This search addresses the biaxial strain in the (100) plane at which YScIn2N4 (Cm) attains a minimum direct gap of 1.33 eV (tolerance 0.02 eV), using Quantum ESPRESSO 7.5 at the revPBE level. The geometries used here were obtained from an earlier relaxation with r2SCAN. Runs could be performed at -2, -1, 0, +1 and +2 % only.

The first run, at +1 %, gives 1.24 eV. Since the value is too low and its dependence on the setting is not yet known, a run at 0 % is added, giving 1.32 eV. The tolerance is therefore satisfied, and the search was completed after two runs.